## Search among crystals of space group Pm that contain carbon for a specified density of states near the Fermi level

This entry records the search for a crystal, among 8 crystals of space group Pm that contain carbon, with a density of states near the Fermi level of 0.32 states/eV per atom, within 0.01 states/eV per atom. The density of states near the Fermi level is calculated with PBE in the unnamed plane-wave code, one candidate at a time. The mean nearest-neighbour distance of each candidate is known from earlier calculations and is listed below.

```
candidate   mean nearest-neighbour distance (Å)
ZrTa2CN2                                  2.123
HfSi3Ge2C2                                2.075
TiTa2CN2                                  2.095
ZrSi3Ge2C2                                2.083
TaSi3Ge2C2                                2.055
Si3Ge2SnC2                                2.088
Ta2NbCN2                                  2.098
Si3Ge2PbC2                                2.119
```

In earlier results for crystals of space group Pm that contain carbon, those with a larger mean nearest-neighbour distance have, for the most part, a higher density of states near the Fermi level. The selection of candidates takes this into account.

Calculated first, TiTa2CN2 gives a density of states near the Fermi level of 0.37 states/eV per atom. That is too high, so the next candidate has a smaller mean nearest-neighbour distance: ZrSi3Ge2C2, at 2.083 Å. It gives 0.32 states/eV per atom. The result is within the tolerance, and the search ends with this crystal.